Finding the pressure for a set lattice parameter a in AlGaIn2S6 (P-6m2)

At which pressure does the lattice parameter a of AlGaIn2S6 (P-6m2) come to 3.923 Å, within 0.001 Å? Calculations with r2SCAN in VASP answer this. Only the settings 0, 0.5, 1, 1.5 and 2 GPa are available for this search.

A first run at 0 GPa returns 3.952 Å. The value so far is too high. Since pressure usually shortens the lattice parameters, the search moves to 0.5 GPa, which gives 3.945 Å. By a linear estimate from the last two runs, the target lies at about 2.07 GPa. At the nearest setting, 2 GPa, the result is 3.923 Å. This lies within the tolerance, so the search stops here.